## Crystals that contain aluminium: selection of a candidate by maximum zone-centre phonon frequency without LO shift

This search examines 11 crystals that contain aluminium for a maximum zone-centre phonon frequency without LO shift of 655.6 cm⁻¹, with a tolerance of 20.0 cm⁻¹. Each candidate is calculated individually with MACE-MPA-0+D3(BJ), using MACE 0.3.16. Earlier calculations provide the bulk modulus for every candidate, as given in the following table.

| candidate | bulk modulus (GPa) |
|---|---|
| Al2CdSnO6 (P-3m1) | 120 |
| ScAlAg2O4 (P-6m2) | 145 |
| Na2Al2SeS3 (C2) | 37 |
| Al3GaIn2N6 (P31m) | 173 |
| AlGa3In2N6 (Cm) | 153 |
| Sc4AlInN6 (C2/m) | 219 |
| Al8As5P3 (P2) | 94 |
| AlIn2Se3 (P1) | 24 |
| LuAl2CNO (R-3m) | 189 |
| LaAl2GaO6 (R3) | 190 |
| ZnAl4As4Se (R3m) | 84 |

In earlier results for crystals that contain aluminium, the crystals with a higher bulk modulus mostly also have a higher maximum zone-centre phonon frequency without LO shift. The search makes use of this. For ZnAl4As4Se, the first candidate, the maximum zone-centre phonon frequency without LO shift comes out as 364.4 cm⁻¹. Since the result is too low, the search moves to a higher bulk modulus. The candidate LaAl2GaO6, whose bulk modulus is 190 GPa, gives 735.2 cm⁻¹. According to a linear estimate based on the last two results, the target corresponds to a bulk modulus of about 167 GPa. Al3GaIn2N6, at 173 GPa, is the closest candidate remaining and gives 727.6 cm⁻¹. Since the result is too high, the search moves to a lower bulk modulus. The candidate ScAlAg2O4, whose bulk modulus is 145 GPa, gives 661.8 cm⁻¹. Accordingly, this is the crystal sought, and the search is concluded.